Question: which of 8 films that contain zirconium has a maximum atomic spin moment of 1.9 μB, within 0.1 μB? The maximum atomic spin moment is calculated for one candidate at a time, with r2SCAN in the unnamed plane-wave code.

From previous calculations, the density of states near the Fermi level of each candidate is listed below.

| candidate | crystal structure | film | DOS within 0.2 eV of the Fermi level (states/eV per atom) |
|---|---|---|---|
| Zr3VW2C6(11-20) | – | 9 Å, V at the surface | 0.3 |
| GdZrPt6(111) | – | 9 Å, Zr at the surface | 0.8 |
| Zr2Ti3V10C10(11-20) | – | 7 Å, Zr at the surface | 0.4 |
| Zr2TiVSi4(100) | – | 8 Å, V at the surface | 0.5 |
| ZrFe6Ge4(0001) | R-3m | 13.1 Å | 0.4 |
| Zr3MnCo2B3C3(100) | – | 10 Å, Mn at the surface | 0.4 |
| Zr2MoN3(10-10) | – | 8 Å, Mo at the surface | 0.3 |
| ZrTiCu(001) | – | 11 Å, Ti at the surface | 0.9 |

Earlier results for films that contain zirconium show that those with a higher density of states near the Fermi level mostly have a larger maximum atomic spin moment. This guides the choice. Beginning with Zr2Ti3V10C10(11-20) gives 0.7 μB. The result is below target. Next comes Zr2TiVSi4(100), whose density of states near the Fermi level is higher at 0.5 states/eV per atom, and it gives 1.9 μB. That matches. Search done after two runs.